We look for a crystal among 8 crystals of space group Amm2 with a density of states at the Fermi level of 0.32 states/eV per atom. A result within 0.01 states/eV per atom counts. Each candidate is calculated on its own with PBE in the unnamed code. For each candidate, the volume per atom is already known from earlier calculations. The table shows these values.

```
candidate,volume per atom (Å³)
Au4GePbP4,20.97
CaZrSi2,20.08
Cr2MoCN2,8.86
Au4SnPbP4,21.38
MgCoAu,15.80
CeGd3O4,19.89
TiNbGe2,16.78
Au4SiPbP4,20.79
```

Earlier results for crystals of space group Amm2 show a trend. Those with a larger volume per atom mostly have a lower density of states at the Fermi level. I used this to choose the next candidate.

Our first candidate is CeGd3O4, with a calculated density of states at the Fermi level of 0.87 states/eV per atom. This is too high. So we pick a crystal with a larger volume per atom: Au4GePbP4, with 20.97 Å³. It gives 0.33 states/eV per atom. This is within the tolerance. So this crystal is the one, found after two runs.